# How the pressure controls the density of Mg3PbS4 (R3m)

We want to know the pressure for which the density of Mg3PbS4 (R3m) comes to 3.54 g/cm³ within 0.01 g/cm³. Calculations with PBE, carried out in VASP, will tell us. Only 0, 1, 2, 3 and 4 GPa are available as settings for the runs, and any answer must be chosen from among them.

We begin with a run at 0 GPa, which gives 3.29 g/cm³. Our current result is too low, and we know that pressure raises the density. This tells us which side of the range to search, and the next run, with 2 GPa, gives 3.42 g/cm³. Fitting a straight line through the last two runs, we expect the target at about 3.8 GPa, so the next run is at 4 GPa, the nearest possible setting. It gives 3.54 g/cm³. That is close enough to the target of 3.54 g/cm³, and the search stops after three runs.